Among 10 films that contain boron, the aim is to find a crystal with an ionisation energy of 5.96 eV, within 0.07 eV. Each candidate is calculated in turn, using LAK in VASP 6.6.1. The structures used here were relaxed beforehand with PBEsol, a separate method from the one used for the properties.

For each candidate, the band gap is known from previous calculations. The values are as follows.

| candidate | crystal structure | film | band gap (eV) |
|---|---|---|---|
| AlB2N3(110) | – | 8 Å, Al at the surface | 0.33 |
| B3BiSbAs(11-20) | P3m1 | 7.3 Å | 0.51 |
| B3AsP2(110) | – | 10 Å, As at the surface | 0.95 |
| BAs(110) | zinc blende | 6.8 Å | 0.88 |
| B2PN(11-20) | R3m | 8.7 Å | 0.70 |
| BP(110) | zinc blende | 8.0 Å | 1.01 |
| AlBN2(11-20) | P3m1 | 8.6 Å | 3.05 |
| LiBeBO3(010) | P-1 | 11.9 Å | 5.21 |
| BN(110) | zinc blende | 7.6 Å | 3.32 |
| AlB3PN3(010) | Cm | 7.0 Å | 1.29 |

Since, among films that contain boron, the ionisation energy has mostly been higher where the band gap is larger, the workflow takes this into account when choosing the next candidate. Starting the search, AlB2N3(110) is calculated first and gives 2.85 eV. Since the result lies below the target, a crystal with a larger band gap is taken next: LiBeBO3(010), at 5.21 eV, which gives 6.46 eV. Since the result lies above the target, a crystal with a smaller band gap is taken next: BN(110), at 3.32 eV, which gives 6.86 eV. The result for BN(110) moved away from the target, against the rule of thumb, which shows that band gap is not all that matters. The search continues. With the last result too high, BP(110) is chosen next for its smaller band gap of 1.01 eV. Its calculation gives 6.00 eV. This crystal satisfies the target within the tolerance, which ends the search after four runs.